## A wanted mean nearest-neighbour distance for Ge7Sn (P3m1) by adjusting the biaxial strain in the (0001) plane

At which biaxial strain in the (0001) plane does the mean nearest-neighbour distance of Ge7Sn (P3m1) reach 2.5231 Å, within 0.0020 Å? Runs with SevenNet-l3i5 in SevenNet answer this. Runs are restricted to -3, -1.5, 0, +1.5 and +3 %, and the search is confined to these settings.

At 0 %, the first calculation gives 2.5154 Å.

It is known that stretching a crystal usually moves its atoms apart. Because the current value is too low, the next run used +3 % and obtained 2.5263 Å.

A straight line through the last two runs reaches the target at about +2.1 %. The nearest available setting, +1.5 %, gives 2.5218 Å.

That result is within the tolerance, and the search stops after three runs.

Each run mentioned above appears in the table below, listed in the order it was made.

```
strain (%)  mean nearest-neighbour distance (Å)
0                                        2.5154
3                                        2.5263
1.5                                      2.5218
```